## CoNi2AuSi4 (Pm): solving for the biaxial strain in the (001) plane that yields a given volume per atom

The question here is at which biaxial strain in the (001) plane the volume per atom of CoNi2AuSi4 (Pm) reaches 12.691 Å³, within 0.020 Å³. We answer it with PET-OMAD-S calculations in UPET. The set of settings that can be run is fixed to -3, -2, -1 and 0 %.

To begin, we calculate at 0 %. The result is 12.797 Å³. The current result is too high. It is known that stretching a crystal usually gives it more volume, so the search continues with −2 %. This gives 12.575 Å³.

From the last two runs, a linear estimate lands at about −1.0 %. The closest setting we have is −1 %. There the value is 12.685 Å³. Since the value is within the tolerance, the workflow stops at this point.